This search varies the pressure for GaAs (zinc blende). The target is a mean nearest-neighbour distance of 2.4580 Å, give or take 0.0010 Å. The calculations use PBE+D3 in Quantum ESPRESSO 7.5. The settings available for runs are 0, 0.5, 1, 1.5 and 2 GPa, and no others.

A run at 0 GPa comes first. It gives 2.4700 Å. So far the result is too high. Since pressure usually brings the atoms closer together, the next run uses 0.5 GPa. The result is 2.4639 Å. A linear estimate from the last two runs points to about 0.98 GPa. We run at 1 GPa, the closest setting available. The result is 2.4578 Å. This result meets the target. The search stops after three runs.